We wanted to find the biaxial strain in the (110) plane at which the minimum direct gap of Rb2S (antifluorite) came to 2.40 eV, within 0.01 eV, and answered this with PBEsol calculations in VASP 6.6.1. Only -1.2, 0, +1.2 and +2.4 % were open to calculation, so the answer had to be chosen from among these values.

The first run, at 0 %, gave 2.42 eV.

The value was too high. Since one run could not tell us the direction, we tried +1.2 % next and obtained 2.36 eV.

No setting met the target. The results for 0 % and +1.2 %, two neighbouring settings, bracketed 2.40 eV, but both lay outside the tolerance. The nearest was 0 % at 2.42 eV, and linear interpolation between them put the target at roughly +0.4 %.